The task was to find, by calculation with MACE-MPA-0 in MACE, the biaxial strain in the (001) plane at which B3Sb2As (Imm2) has a mean nearest-neighbour distance of 2.151 Å within 0.001 Å. Keep in mind that we can run it at -1.5, -0.75, 0, +0.75 and +1.5 %, and at no other setting.

Starting at +1.5 %, the result was 2.168 Å. Up to now the value is too high. It is known that stretching a crystal usually moves its atoms apart. Following that, the search moves on to +0.75 %, where the result is 2.162 Å. The linear estimate from the two latest runs is about −0.62 %. At −0.75 %, the nearest setting available, the result was 2.151 Å. That meets the target within the tolerance, so there was no need to go further. In all, the search used three runs.